Among 12 crystals of space group P-6m2, we look for a density of 2.134 g/cm³, with a tolerance of 0.300 g/cm³. The density is calculated with PBE in VASP, one crystal after another.

The mean atomic mass is already known for every candidate and is listed below.

```
candidate	mean atomic mass (u)
Ga	69.7
Ga2SnSe3	82.5
In2SiH2	51.9
AlIn2Sb3	103.7
SmTa3Cl2	127.4
Ti2Ga3	61.0
Hf3Ta2F	152.7
InBiSe4	106.6
Lu3F2	112.6
FeCo2	57.9
Mg3BeS	22.8
Rb3Ag	91.1
```

The choice is guided by a trend seen in earlier results for crystals of space group P-6m2: a higher mean atomic mass mostly means a higher density.

The first candidate is AlIn2Sb3, and its density comes out as 6.512 g/cm³. Since the value is too high, we move to In2SiH2, which has a lower mean atomic mass (51.9 u). The result is 4.396 g/cm³. We need a lower value, so we choose Mg3BeS with its lower mean atomic mass of 22.8 u. It gives 1.941 g/cm³. This crystal is the one we were looking for.